The question here is at which biaxial strain in the (110) plane the mean nearest-neighbour distance of ScAl3 (Cu3Au type) reaches 2.7501 Å, within 0.0090 Å. I answered it with LDA calculations in VASP 6.6.1. Only a fixed set of settings could be run, namely -4.5, -3, -1.5 and 0 %.

I began at 0 %, which gave 2.8555 Å. The last result was too high, and because stretching a crystal usually moves its atoms apart, the following run used -1.5 %. It returned 2.8127 Å. The last two runs, joined by a straight line, point to about -3.7 %. I therefore calculated at -3 % and obtained 2.7699 Å. Since the value moved toward the target but fell short, I went further, to -4.5 %, and obtained 2.7270 Å. This search found no suitable setting. For the neighbouring settings -4.5 % and -3 %, the results lie on either side of 2.7501 Å, each outside the tolerance. I take -3 %, at 2.7699 Å, as the closest, and linear interpolation suggests about -3.7 %.